### Finding a target density of states near the Fermi level among crystals that contain indium

Which of 8 crystals that contain indium has a density of states near the Fermi level of 0.30 states/eV per atom, within 0.01 states/eV per atom? I calculated the density of states near the Fermi level with revPBE in GPAW 26.7.0, one candidate at a time. The structures used here were relaxed beforehand with r2SCAN.

The known mean atomic mass of the candidates is as follows.

```
candidate   structure  mean atomic mass (u)
In3Ag3SnSb         Pm                   114
GaIn3Ag3Sb         Pm                   107
Be3InAs2P       P-6m2                    46
Be3InSb2P       P-6m2                    59
Be3InBi2P       P-6m2                    84
InAuSn3            Cc                   134
In3Ag3BiSb         Pm                   125
In3Ag3PbSb         Pm                   125
```

Among crystals that contain indium, earlier results show that those with a higher mean atomic mass mostly have a higher density of states near the Fermi level. I used this to guide the choice. For the first candidate, Be3InBi2P, the density of states near the Fermi level is 0.36 states/eV per atom. That is too high, so I turned next to a crystal with a lower mean atomic mass: Be3InAs2P, whose mean atomic mass is 46 u. It gives 0.30 states/eV per atom. So this is the crystal that the search was meant to find, reached after two runs.